Which of the crystals of four elements has the wanted volume per atom

Which of 12 crystals of four elements has a volume per atom of 11.87 Å³, within 0.30 Å³? I calculated the volume per atom for one candidate at a time, using SevenNet-l3i5 in SevenNet 0.13.0.

Below is the mean atomic mass of each candidate, which is already known.

```
candidate             mean atomic mass (u)
Ca2NbBiO6 (P4/mmm)                   47.80
Cs2HgPbF6 (P4/mmm)                   78.76
Ni6Sn2BiSb (Pmm2)                    92.03
Ta3Co3SiGe2 (P-6)                    99.22
Sr2TaBiO6 (P4/mmm)                   66.12
Zn4AlInO7 (P6_3/mmc)                 39.64
Al2GaB3N6 (P3m1)                     20.01
YAl2GaO6 (R3)                        30.86
ZrAsN2Cl (I-4m2)                     45.92
CaCoAgAs2 (I-4m2)                    71.34
NiIr3Si3Ge (Pm)                      99.03
Na2TaNbO6 (P4/mmm)                   41.58
```

Earlier results for crystals of four elements point to a rule that holds for most of them: a higher mean atomic mass goes with a larger volume per atom. The candidates were picked on that basis. For ZrAsN2Cl, the first candidate, the result is 16.66 Å³. That is too high, so the next candidate has a lower mean atomic mass: Al2GaB3N6, at 20.01 u. It gives 8.46 Å³. The last two results give a linear estimate of about 30.78 u for the mean atomic mass. Among the remaining candidates, YAl2GaO6 is nearest at 30.86 u. It gives 10.38 Å³. A straight line through the last two results puts the target at a mean atomic mass of about 39.28 u. Of those left, Zn4AlInO7 comes nearest (39.64 u), and it gives 12.02 Å³. That meets the target of 11.87 Å³, and the search stops after four runs.